Runs with Stillinger-Weber in LAMMPS 22 Jul 2025 are used to find the biaxial strain in the (0001) plane at which CdHgSeS (P3m1) reaches a mean nearest-neighbour distance of 2.546 Å. A deviation of up to 0.001 Å is accepted. The runs are limited to -2.4, -1.6, -0.8 and 0 %.

The first run, at −0.8 %, gives 2.553 Å. The current value is too high. The next setting follows from physics, because stretching a crystal usually moves its atoms apart. We choose −2.4 %. It yields 2.537 Å. Drawing a straight line through the last two results gives about −1.50 %. The nearest setting we can use is −1.6 %. There the value is 2.546 Å. This falls within the tolerance of the target value, 2.546 Å. The search ends after three runs.